**Matching a target bulk modulus within a set of crystals of space group P4/nmm that contain nitrogen**

Among 8 crystals of space group P4/nmm that contain nitrogen, one with a bulk modulus of 245.5 GPa ± 8.0 GPa is sought. Each candidate is calculated in turn, using PBEsol in Quantum ESPRESSO.

The formation energy of each candidate is known from earlier calculations:

```
candidate  formation energy (eV/atom)
YScN2                         −1.9296
TaMoN                         −0.9174
ScAlN2                        −1.6473
CaHfN2                        −1.5323
ScInN2                        −0.9565
TiVN                          −1.3568
SrZnNF                        −1.6124
TaWN                          −0.8599
```

Guide for the choice: in earlier results on crystals of space group P4/nmm that contain nitrogen, those with a higher formation energy mostly had a higher bulk modulus.

First candidate: TaWN. Its bulk modulus is 346.4 GPa. A candidate with a lower formation energy should bring the value down. The next one is TiVN, whose formation energy is −1.3568 eV/atom, and it gives 244.8 GPa. This crystal matches the target of 245.5 GPa. The search ends after two runs.